Finding the share of Ge replaced by C that gives Ge (diamond) the wanted volume per atom

We want the share of Ge replaced by C at which Ge (diamond) has a volume per atom of 11.33 Å³, within 0.90 Å³. The calculations for this are done with PBEsol in the unnamed code. For this question, the runs are limited to 0, 25, 50, 87.5 and 100 %. Other settings cannot be computed here.

The first run, at 100 %, gives 5.61 Å³. Here is what we know so far: the first run used the end of the range, and its value is too low. The remaining settings all lie on one side of it. Trying 50 % next, we get 11.89 Å³. That is close enough to the target of 11.33 Å³, so the search stops here after two runs. Between the runs, the value should pass 11.33 Å³ at about 54.5 %, if we interpolate.